Searching crystals of space group P-4m2 for a given lattice parameter a

We look among 15 crystals of space group P-4m2 for one whose lattice parameter a is 4.49 Å, to within 0.05 Å. Each candidate is calculated separately with PBEsol+D3(BJ) in GPAW 26.7.0.

For each candidate we already have the mean atomic mass:

```
candidate  mean atomic mass (u)
GeSiC2                    31.18
Mg2TeSe                   63.80
GaInP2                    61.62
B2SbAs                    54.58
InAuSb2                  138.83
MgCdTe2                   97.98
Hg2SeS                   128.05
GaInAs2                   83.60
RbCaInP2                  60.46
Mg2SeS                    39.91
In2SbAs                  106.58
Cd2TeSe                  107.85
GaAlSb2                   85.06
GaSbP2                    63.36
GaAl3N4                   25.84
```

Earlier results for crystals of space group P-4m2 show that those with a higher mean atomic mass mostly have a larger lattice parameter a. That guides the choice here. Hg2SeS first. Its lattice parameter a is 4.21 Å. Below target. Next is InAuSb2, with a higher mean atomic mass of 138.83 u. Result: 4.47 Å. That matches the target of 4.49 Å, so this crystal is the one, found after two runs.